**Tuning the lattice parameter b of CdHg5S6 (Pm) by share of S replaced by Se**

Using SevenNet-0+D3(BJ) in SevenNet, we search for the share of S replaced by Se at which CdHg5S6 (Pm) has a lattice parameter b of 4.22 Å, to within 0.01 Å. Calculations are available only at 0, 16.7, 50, 83.3 and 100 %.

The first run, at 50 %, gives 4.27 Å. With the value too high and only one point available, the direction is unclear. A second run at 16.7 % gives 4.22 Å. With this, the search for 4.22 Å is complete after two runs.